Which strain along [100] under uniaxial stress gives the wanted volume per atom for NbVO4 (Cmmm)

The task is to find the strain along [100] under uniaxial stress at which the volume per atom of NbVO4 (Cmmm) reaches 10.605 Å³, within 0.008 Å³. Calculations with PBEsol in VASP 6.6.1 answer it. Only -3, -2, -1 and 0 % can be used. Other settings are not available for runs.

First run: at -2 %, the value is 10.651 Å³.

So far the result is too high. Since stretching a crystal usually gives it more volume, the search moves to -3 %. That run gives 10.607 Å³.

This is within the tolerance. The search ends.